To find which of 16 crystals that contain cadmium has a band gap of 0.9 eV within 0.1 eV, calculations with HSE06@PBE in GPAW 26.7.0 were carried out candidate by candidate. Prior to these calculations, the structures were relaxed with PBE. Each candidate's mean atomic mass, known beforehand, is shown below.

```
candidate     structure  mean atomic mass (u)
Mg2Cd2TeSe3        P3m1                    80
Ca2MgCdO4          P3m1                    35
CdSiO3              R32                    38
CdSn2O3              Cm                    66
Zn3CdF8           Pm-3m                    38
Cd6Te3Se2S           Cm                   104
MgZnCd4O6          P3m1                    53
Zn4Cd4SeS7         P3m1                    63
BeCdHgTe3          P3m1                   117
Mg2Cd3HgTe6          Cm                   113
Cd5Te2Se3          Imm2                   105
Cs2Cd2Br3Cl3      P-6m2                    84
Mg2ZnCdS4            Pm                    44
ZnCdTeSe           Pmm2                    96
Ga2CdO4          spinel                    45
CaCdI2F2           R-3m                    74
```

For crystals that contain cadmium, earlier results indicate that the band gap is mostly smaller where the mean atomic mass is higher. This was taken into account when the candidates were chosen. The calculation for ZnCdTeSe, taken first, gave 1.2 eV. As the value exceeded the target, Cd6Te3Se2S, whose mean atomic mass is higher at 104 u, was calculated next and gave 1.0 eV. Since the result corresponds to the target of 0.9 eV, this crystal was taken as the one sought.